# Determination of the pressure at which Ca2TaBiO6 (I4/m) attains a specified lattice parameter a

At which pressure does the lattice parameter a of Ca2TaBiO6 (I4/m) come to 5.776 Å, to within 0.006 Å? This is answered here by optB88-vdW calculations using CP2K. Runs are limited to the following settings: 0, 2, 4 and 8 GPa.

Starting at 0 GPa, the calculation yields 5.815 Å. The current value being too high, the next setting is taken on the side indicated by the fact that pressure usually shortens the lattice parameters. At 2 GPa, 5.778 Å is found. With this result inside the tolerance, the search is complete after two runs.